I searched for the biaxial strain in the (0001) plane at which the calculated density of Pb2Bi2Se5 (P-3m1) equals 7.842 g/cm³ within 0.010 g/cm³. All runs used rev-vdW-DF2 in VASP. Only a fixed set of settings could be run, namely -2, -1, 0, +1 and +2 %.

A first run at 0 % resulted in 7.775 g/cm³.

It is known that stretching a crystal usually lowers its density. Because the current value was too low, this pointed to −2 % as the next setting, and the run there gave 7.922 g/cm³.

A linear estimate from the last two results puts the target near −0.9 %. I used the closest available setting, −1 %, which gave 7.847 g/cm³.

This is within the tolerance, so the search ended there after three runs.